# Screening of crystals of space group R3m that contain oxygen for a target elastic constant C33

The aim was to identify, among 14 crystals of space group R3m that contain oxygen, a crystal whose elastic constant C33 equals 75.69 GPa to within 8.00 GPa. Calculations at the SevenNet-0 level were run with SevenNet 0.13.0 for one candidate at a time. For each candidate, the mean nearest-neighbour distance was determined in earlier calculations. These values are listed in the following table.

```
candidate,mean nearest-neighbour distance (Å)
CaZnFe4O8,2.01
BaZrO2F2,2.24
YAgTeO,2.58
BaHfO2,2.18
MgAlInO4,1.96
Ga6BiPO14,1.83
YAgSeO,2.50
Zn3AlGaO6,1.96
ScAlO3,1.93
AlCuO2,1.84
Ga2Cd3O6,2.10
BaTiO2,2.08
Mg2Cu3O5,1.97
BaZrO2,2.20
```

Since, for crystals of space group R3m that contain oxygen, a larger mean nearest-neighbour distance has mostly been accompanied by a lower elastic constant C33 in earlier results, candidates are chosen with this in view.

For Ga2Cd3O6, calculated first, the result was 217.89 GPa. The value exceeds the target. Accordingly, YAgSeO, whose mean nearest-neighbour distance is larger at 2.50 Å, was calculated next and yielded 75.40 GPa. The target of 75.69 GPa is thus met within the tolerance, and the search is concluded after two runs.